**A crystal with a set band gap, chosen from films that contain zinc**

The task is to find, among 11 films that contain zinc, a crystal whose band gap lies within 0.100 eV of 0.777 eV. Candidates are calculated one after the other with PBEsol in VASP.

Values of the mean nearest-neighbour distance for all candidates come from earlier calculations and are shown here.

\begin{tabular}{lrrr}
\hline
candidate & crystal structure & film & mean nearest-neighbour distance (Å) \\
\hline
Mg3ZnO4(010) & C2/m & 7.5 Å & 2.0287 \\
MgZnSeS(11-20) & P3m1 & 10.0 Å & 2.3745 \\
LaZnAgAs2(11-20) & P3m1 & 8.6 Å & 2.6025 \\
ZnO(001) & rock salt & 6.4 Å & 2.1195 \\
ZnIn2(101) & I4/mcm & 10.5 Å & 2.7988 \\
Hf2ZnRe(110) & Heusler & 4.6 Å & 2.6573 \\
HgZnTe2(11-20) & P3m1 & 4.4 Å & 2.6046 \\
MgZn2S3(100) & I-4m2 & 3.8 Å & 2.2613 \\
Zn2Al3(010) & Immm & 14.2 Å & 2.7497 \\
Sr3CaZn2P3Br3(110) & – & 9 Å, Zn at the surface & 2.9250 \\
ZnCdSe2(11-20) & P3m1 & 6.2 Å & 2.4507 \\
\hline
\end{tabular}

Since earlier results for films that contain zinc show that those with a larger mean nearest-neighbour distance mostly have a smaller band gap, the mean nearest-neighbour distance of each candidate offered a guide to where its band gap would lie.

The search starts with ZnIn2(101), which gives a band gap of 0.000 eV. This is too low, so a crystal with a smaller mean nearest-neighbour distance is next: LaZnAgAs2(11-20), whose mean nearest-neighbour distance is 2.6025 Å. It gives 0.715 eV. With this, the search has found the crystal it was looking for after two runs.